Using PBEsol in GPAW, we looked for the biaxial strain in the (001) plane at which the minimum direct gap of GeSn3O8 (Pmmm) equals 0.93 eV to within 0.02 eV. Because runs can only be done at -1.5, -1, -0.5 and 0 %, the question has to be settled at one of these settings.

The first run, at 0 %, gives 0.73 eV.

Since the extreme setting we began with gave a value that was too low, the search could only proceed in one direction. Running -1 % next gave 0.94 eV. This lies within the tolerance of the target, so the search ends here, after two runs.